Problem: which of 12 crystals of four elements has a maximum zone-centre phonon frequency without LO shift of 238 cm⁻¹, within 20 cm⁻¹? We calculate the maximum zone-centre phonon frequency without LO shift one candidate at a time, with AM05 in SIESTA.

Earlier calculations give the mean nearest-neighbour distance of each candidate. The table below lists these values.

| candidate | mean nearest-neighbour distance (Å) |
|---|---|
| KGeI2Br (P4/mmm) | 3.07 |
| NaLiHgTe2 (P-4m2) | 2.90 |
| Li2TaSbO6 (R-3) | 1.98 |
| GaBSbAs (P3m1) | 2.27 |
| RbMg4As2P (P4/mmm) | 2.79 |
| NaSc2AgTe4 (P4/mmm) | 2.95 |
| AlGaInAs3 (P3m1) | 2.49 |
| TiNbMo2N4 (Pmmm) | 2.13 |
| AlGaIn2Sb4 (P-42m) | 2.73 |
| Na2AlGaS4 (I-4) | 2.41 |
| Li3LaBiP (P3m1) | 2.73 |
| LaCuSO (P4/nmm) | 2.37 |

Earlier results give us a guide for crystals of four elements. In them, the mean nearest-neighbour distance and the maximum zone-centre phonon frequency without LO shift mostly move in opposite directions. So a larger mean nearest-neighbour distance points to a lower maximum zone-centre phonon frequency without LO shift.

The first candidate is GaBSbAs. Its maximum zone-centre phonon frequency without LO shift comes out as 709 cm⁻¹. We are above the target. We therefore move to a larger mean nearest-neighbour distance. The candidate KGeI2Br has 3.07 Å and gives 74 cm⁻¹. A linear estimate from the last two results suggests a mean nearest-neighbour distance of about 2.86 Å. Among those left, NaLiHgTe2 is nearest, at 2.90 Å. Its result is 285 cm⁻¹. From the last two points, a straight line predicts a mean nearest-neighbour distance of roughly 2.94 Å. The nearest remaining crystal is NaSc2AgTe4, with 2.95 Å. It yields 245 cm⁻¹. The tolerance is met. We have found the crystal after four runs.